Calculations with PBEsol in VASP 6.6.1 are used to find the thickness of a film with (11-20) faces at which the band gap of InF3 (R-3c) comes to 2.901 eV, allowing a deviation of 0.030 eV. Calculations can be performed only at the following settings: 5.4, 8.1, 10.8 and 13.5 Å.

The search begins at 5.4 Å, where the value obtained is 3.470 eV. The next run uses 8.1 Å and gives 3.063 eV. It was chosen because the first run, at a setting at one end of the range, had given a value that was too high, which left only settings on one side. Although the change moved toward the target, it fell short, so the search proceeds further, to 13.5 Å. The result there is 2.799 eV. With the target between the values found at 8.1 Å and 13.5 Å, the search continues at 10.8 Å, which gives 2.917 eV. It agrees with the target of 2.901 eV within the tolerance, which concludes the search.